Take Ga3AlN4 (P3m1). We change its strain along [0001] under uniaxial stress until the band gap is 3.38 eV, within 0.02 eV. The calculations are HSE06@PBE, done in GPAW 26.7.0. One point on the geometry. The structures come from an earlier relaxation with PBE. Nothing between the listed points is computed. The available settings are -1, 0, +1 and +2 %.

The first run is at +2 %. It gives 3.18 eV. At the extreme setting used first, the computed value is too low. The remaining settings lie on a single side, and 0 % is taken next. It gives 3.39 eV. That is close enough to the target. The search took two runs.